# Matching a set electronic permittivity for Al2GaInO6 (R3) by varying the biaxial strain in the (0001) plane

To find the biaxial strain in the (0001) plane giving Al2GaInO6 (R3) an electronic permittivity of 4.05 (tolerance 0.01), a series of BLYP+D3(BJ) calculations was carried out in the unnamed code. The crystal structures were relaxed beforehand with PBE. Results can only be obtained for 0, +1, +2 and +3 %.

Starting at +1 %, the result is 4.03.

The value is below the target. One run alone does not indicate the direction, so a second is made at +2 %, giving 4.08. No available setting reaches 4.05 within the tolerance. The adjacent settings +1 % and +2 % give results on either side of it. Setting +1 % is the closer, with 4.03, and a linear estimate between the two gives about +1.4 %.